Screening crystals of space group Fm-3m by volume per atom

Our goal is a volume per atom of 22.8 Å³, within 0.9 Å³, among 10 crystals of space group Fm-3m. We run PBE in VASP 6.6.1 on one candidate at a time.

Each candidate comes with a known mean atomic mass, listed below.

```
candidate  mean atomic mass (u)
SrRh3                        99
Sc3Cu                        50
NaYCl6                       41
Mg3B                         21
NaYHf2F6                     58
BaRhH6                       31
Ba7O                        122
Be3Mo                        31
ZrBr3                        83
SnH2                         40
```

Among crystals of space group Fm-3m, a higher mean atomic mass mostly goes with a larger volume per atom, according to earlier results. That helps us decide which candidate to try.

Our first candidate, NaYHf2F6, gives a volume per atom of 16.9 Å³. Too low. We pick ZrBr3, whose mean atomic mass is higher at 83 u, and obtain 22.8 Å³. This is the crystal we were looking for, so the search stops here.